For GaInSbP (R3m), the aim is to find the biaxial strain in the (0001) plane at which the mean nearest-neighbour distance comes to 2.512 Å within 0.001 Å. Calculations with PBEsol, carried out in VASP 6.6.1, settle the matter. It should be kept in mind that the available settings are restricted to -1.5, -1, -0.5 and 0 %, and no calculation can be performed between or beyond them.

A first calculation at 0 % yields 2.517 Å. It is known that stretching a crystal usually moves its atoms apart. With the current value too high, this fixes the side on which the search must continue, and the run with −1 % returned 2.509 Å. Taking the last two results as lying on a straight line gives an estimate of about −0.62 % for the target. The closest setting available is −0.5 %, where the calculation gives 2.512 Å. That is close enough to 2.512 Å, so no further run is needed.